At what biaxial strain in the (0001) plane is the mean nearest-neighbour distance of Si7SnC8 (P3m1) 1.897 Å, to within 0.001 Å? We find out with PET-OMAD-S calculations in UPET. Runs are possible only at -1.6, -0.8, 0, +0.8 and +1.6 %.

At −1.6 %, the first result is 1.893 Å. The value so far is too low. Since stretching a crystal usually moves its atoms apart, the next run uses 0 %. It gives 1.900 Å.

A linear estimate places the target at about −0.69 %. Since −0.8 % is the nearest available setting, the next run uses it and gives 1.897 Å. That is within the tolerance. The search ends after three runs.